Which pressure gives Al3B5N8 (Pmm2) a minimum direct gap of 3.56 eV, within 0.01 eV? Runs with rev-vdW-DF2 in Quantum ESPRESSO settle the question. Calculations are available only at the following settings: 0, 0.5, 1 and 2 GPa.

A first run is made at 0.5 GPa. It gives 3.50 eV. Since the value is too low and its trend unknown, a second run is made at 2 GPa. It yields 3.62 eV. By a linear estimate, the target lies at about 1.25 GPa. The next run uses the nearest available setting, 1 GPa, and gives 3.56 eV. This is within the tolerance, which ends the search after three runs.